Our aim was to find a candidate among 13 crystals that contain silicon with a transverse speed of sound within 0.09 km/s of 3.28 km/s. The calculations were done one crystal at a time in VASP 6.6.1 with PBE. We start from the volumes per atom of the candidates, which were calculated before:

| candidate | volume per atom (Å³) |
|---|---|
| Mg4ZrSiO8 (C2/m) | 11.030 |
| NbVSi2 (Pmmm) | 14.503 |
| Mg6SiGeSn (Imm2) | 23.190 |
| SiTeS (I2_12_12_1) | 29.511 |
| Ta2NbSi6 (C222) | 14.680 |
| Mo3Si (Pm-3n) | 14.765 |
| HfSiC2 (P-4m2) | 13.230 |
| Ca2Si (antifluorite) | 30.715 |
| PtSi (NiAs type) | 16.126 |
| Si2Sn (I-4m2) | 25.172 |
| SiSn3 (P-4m2) | 32.134 |
| Zr2TiSiO8 (I-4m2) | 11.886 |
| Al2Ga2SiO8 (C2/m) | 10.214 |

Previous results for crystals that contain silicon suggest that the volume per atom and the transverse speed of sound tend to move in opposite directions: a larger volume per atom mostly means a lower transverse speed of sound. We let this guide our choice.

The first candidate is Mg6SiGeSn, and its transverse speed of sound comes out as 3.63 km/s. The value is above the target, so we picked Si2Sn, which has a larger volume per atom (25.172 Å³). Its result is 3.34 km/s. This matches 3.28 km/s within the tolerance, so the search is over.